### Progress on adjusting pressure to bring the lattice parameter a of TiAl2Bi3O9 (P4/mmm) to a target value

We want to find the pressure at which the lattice parameter a of TiAl2Bi3O9 (P4/mmm) comes to 3.799 Å, to within 0.003 Å, using PBEsol calculations in VASP. The calculations can be done at 0, 4, 8 and 12 GPa and at no other settings.

The first run, at 0 GPa, gives 3.825 Å.

Our current value was too high. Physics helps here: pressure usually shortens the lattice parameters. That fixes the side of the next setting, 4 GPa, and the run there gave 3.800 Å. This lies close enough to the target value of 3.799 Å, so no further runs are needed.